Screening crystals of three elements by band gap

Among 8 crystals of three elements, we look for a band gap of 6.0 eV, within 0.2 eV. Calculations with GLLB-SC in GPAW 26.7.0 test the candidates one after another. Each crystal structure was first relaxed with PBEsol, then used in these calculations.

For every candidate, the mean atomic mass is known in advance:

| candidate | structure | mean atomic mass (u) |
|---|---|---|
| HfTiO4 | P2_1/m | 48.39 |
| Si5Ge6Sn | Cm | 57.91 |
| SiGe3O8 | Immm | 31.16 |
| ZnCdSe2 | P-4m2 | 83.93 |
| RbAuO2 | Cmcm | 78.61 |
| ZnCd3S4 | Cm | 66.36 |
| B6PN5 | R3 | 13.82 |
| Al2SbAs | P-4m2 | 62.66 |

Among crystals of three elements, a higher mean atomic mass mostly goes with a smaller band gap. Earlier results show this. We use it to pick the next candidate.

1. We start with RbAuO2. The result is 3.1 eV.
2. Too low. We move to a lower mean atomic mass and pick HfTiO4 (48.39 u). The result is 6.1 eV.

This is within the tolerance. It is the crystal we were looking for.